For AlInAs2 (P-4m2), we search for the share of As replaced by P that gives a band gap of 1.777 eV within 0.050 eV, calculating each setting with HSE06@PBE in GPAW 26.7.0. Keep in mind that the geometries come from a PBEsol relaxation carried out beforehand. Keep in mind that calculations are available only at 0, 25, 50, 75 and 100 %, so the answer has to be one of these settings.

The first run, at 75 %, gives 2.043 eV.

Since the result lies above the target and a single run shows no trend, we add a run at 50 %. It gives 1.801 eV. The target is met within the tolerance, and the search is complete.